Tuning the lattice parameter a of PbTe (rock salt) by varying the pressure

This search looked for the pressure that gave PbTe (rock salt) a lattice parameter a of 6.485 Å, within 0.005 Å. The lattice parameter a was calculated with r2SCAN, using VASP. Because runs were possible at 0, 0.5, 1 and 2 GPa only, the search was restricted to this set of settings.

The first run, at 0 GPa, gave 6.534 Å. At this point the value was too high. From physics, pressure usually shortens the lattice parameters. Following this, 0.5 GPa was run next and gave 6.509 Å.

A linear estimate based on the last two runs gave about 0.98 GPa. The run at the nearest available setting, 1 GPa, gave 6.485 Å. This met the target of 6.485 Å within the tolerance, so the search was complete.

The table below gives every run that was made, in the order in which it was done.

```
pressure (GPa)  a (Å)
0               6.534
0.5             6.509
1               6.485
```